The task is to find, among 12 crystals with the half-Heusler structure, a crystal with a maximum zone-centre phonon frequency without LO shift of 231.95 cm⁻¹, give or take 5.00 cm⁻¹. We compute the candidates one by one with PBEsol in VASP.

We already have the volume per atom of every candidate from earlier calculations. The table shows them.

| candidate | volume per atom (Å³) |
|---|---|
| MgNiSb | 18.12 |
| AlNiCu | 13.84 |
| ScAuSi | 19.08 |
| MgCuSn | 19.44 |
| YPdSn | 23.44 |
| LiZnSb | 20.88 |
| HfPdPb | 21.45 |
| InCuGe | 19.56 |
| HfSeO | 16.98 |
| TiNiGe | 14.57 |
| ZrNiGe | 16.44 |
| TaNiSi | 14.72 |

Earlier results show a trend for crystals with the half-Heusler structure. A larger volume per atom usually comes with a lower maximum zone-centre phonon frequency without LO shift. We choose candidates with this in mind. We calculate MgNiSb first and get 258.54 cm⁻¹. This is too high, so we pick a crystal with a larger volume per atom: InCuGe, at 19.56 Å³. It gives 172.11 cm⁻¹. From the last two results, a straight line gives about 18.56 Å³ for the volume per atom. We take ScAuSi (19.08 Å³) and get 268.55 cm⁻¹. Too high. Next is MgCuSn, whose volume per atom is larger, at 19.44 Å³. The result is 230.00 cm⁻¹. This crystal is the one we were looking for.